We seek the biaxial strain in the (0001) plane for which the minimum direct gap of Ga3InSeS3 (P3m1) equals 1.818 eV within 0.030 eV. The calculations are done with G0W0@PBE using VASP. Before these calculations, all structures had been relaxed with PBE+D3(BJ). Only the settings -0.8, 0, +0.8 and +1.6 % were available for the runs.

A first calculation at 0 % returns 2.014 eV.
The result is above the target. With only one point, the direction is unknown. A run at +0.8 % gives 1.828 eV.
This value meets the target of 1.818 eV within the tolerance. The search is complete.